The question is which of 11 crystals of space group P4/mmm has a basal-plane phonon-limited resistivity at 300 K of 6.8 μΩ cm, within 0.7 μΩ cm. The basal-plane phonon-limited resistivity at 300 K was calculated for one candidate at a time, with r2SCAN in the unnamed code.

Earlier calculations provide the Fermi velocity for every candidate, as shown in the following table.

| candidate | mean Fermi velocity (×10⁵ m/s) |
|---|---|
| InAu2Pd | 7.5 |
| Ti2NiW | 3.5 |
| Ti2AlMo | 3.8 |
| In2Pd | 10.3 |
| Al2Ir | 9.7 |
| ZrVSi2 | 3.2 |
| Al2CuRu | 7.0 |
| ScTiN2 | 6.5 |
| Al2NiRu | 5.5 |
| Ti2AlW | 4.2 |
| InNiCu2 | 6.3 |

Earlier results for crystals of space group P4/mmm show that those with a higher Fermi velocity mostly have a lower basal-plane phonon-limited resistivity at 300 K, and this is used to guide the choice of candidates.

The first candidate is Al2CuRu, with a calculated basal-plane phonon-limited resistivity at 300 K of 7.9 μΩ cm. Since the result is above the target, I chose a crystal with a higher Fermi velocity, namely InAu2Pd (7.5 ×10⁵ m/s), which gave 12.0 μΩ cm. The result for InAu2Pd moved away from the target, against the rule of thumb, so the Fermi velocity is evidently not all that counts. Since the result is above the target, I chose a crystal with a higher Fermi velocity, namely Al2Ir (9.7 ×10⁵ m/s), which gave 6.6 μΩ cm. With this result, the crystal sought has been found, after three runs.